Runs with CHGNet 0.3.0 in the chgnet package determine at which strain along [0001] under uniaxial stress the uniaxial stress of ScAlGaInO6 (R3) comes to 0.86 GPa, within 0.20 GPa. Calculations can be run at -1, -0.5, +0.5 and +1 % only.

At +1 % the result is 1.53 GPa. So far the result is too high, and because more stretching needs more tensile stress, the search moves to +0.5 %: 0.78 GPa. The result is within the tolerance, and the search stops.